The question was which biaxial strain in the (0001) plane gave Ir (hcp) a density of states near the Fermi level of 1.164 states/eV per atom, within 0.008 states/eV per atom. It was answered with calculations using LDA in ABINIT 10.8.3. Calculations could be carried out only at -2, -1, 0, +1 and +2 %.

The first run, at 0 %, gave 1.111 states/eV per atom.

The value was below the target. Since one run gave no direction, a second run followed at +1 %, giving 1.159 states/eV per atom. With the result within the tolerance around the target of 1.164 states/eV per atom, the search was complete after two runs.